Selection of a crystal from crystals of the Cu3Au type that contain iridium by its formation energy

We search among 8 crystals of the Cu3Au type that contain iridium for a crystal with a formation energy of −0.6504 eV/atom, within 0.0300 eV/atom. We calculate the formation energy for one candidate at a time with PET-MAD-S 1.6 in UPET.

Earlier calculations provide the mean nearest-neighbour distance of each candidate, listed in the following table.

```
candidate  mean nearest-neighbour distance (Å)
Al3Ir                                    2.719
VIr3                                     2.697
ScIr3                                    2.775
Ir3Mo                                    2.739
NbIr3                                    2.758
HfIr3                                    2.790
CuIr3                                    2.692
Cu3Ir                                    2.585
```

The choice of candidates follows a trend seen in earlier results for crystals of the Cu3Au type that contain iridium. In these, a larger mean nearest-neighbour distance usually comes with a lower formation energy.

Ir3Mo comes first, with a calculated formation energy of −0.2836 eV/atom.

A larger mean nearest-neighbour distance should lower the result, so we calculate HfIr3, with 2.790 Å, and find −0.8454 eV/atom.

A straight line through the last two results puts the target at a mean nearest-neighbour distance of about 2.772 Å. Of the remaining candidates, ScIr3 comes closest (2.775 Å) and gives −0.6683 eV/atom.

This makes it the crystal sought, and the search stops here.